Among 13 crystals that contain carbon, is there one whose density comes to 8.9 g/cm³, within 0.4 g/cm³? The density of each candidate is worked out in turn, using r2SCAN+SOC in the unnamed code.

The mean atomic mass of each candidate is already known, and is listed below.

```
candidate  structure  mean atomic mass (u)
Zr3TaC4         Cmmm                  62.8
Zr3NbC4         Cmmm                  51.8
V3WSi2C2        P3m1                  52.1
V4C3            Cmmm                  34.3
MoSiC2           R3m                  37.0
Ta2C       CdI2 type                 124.6
TaNbC2        P4/mmm                  74.5
Zr3VC4          Cmmm                  46.6
Ta2WCN2           Pm                  97.6
V3Al2WC2        P3m1                  51.8
Zr2Ta2CN        P3m1                  95.1
TaMoCN           R3m                  75.7
TiNb2SiC4       P3m1                  38.7
```

The choice is guided by what earlier results show for crystals that contain carbon: those with a higher mean atomic mass mostly also have a higher density.

Beginning with Zr3NbC4, we obtain a density of 6.9 g/cm³. The last result is too low. Going to a higher mean atomic mass means Zr3TaC4, with 62.8 u, and its result is 8.4 g/cm³. From the last two results, the linear estimate is a mean atomic mass of about 66.5 u. TaNbC2 comes nearest among those not yet tried, with 74.5 u, and gives 11.1 g/cm³. That brings the search to a close, empty-handed. Both the rule used to pick candidates and the results in hand indicate that the crystal sought would have a mean atomic mass in the range from 62.8 u to 74.5 u. There is, though, no candidate yet to be tried within that range. Across all three runs, the nearest figure was 8.4 g/cm³, for Zr3TaC4.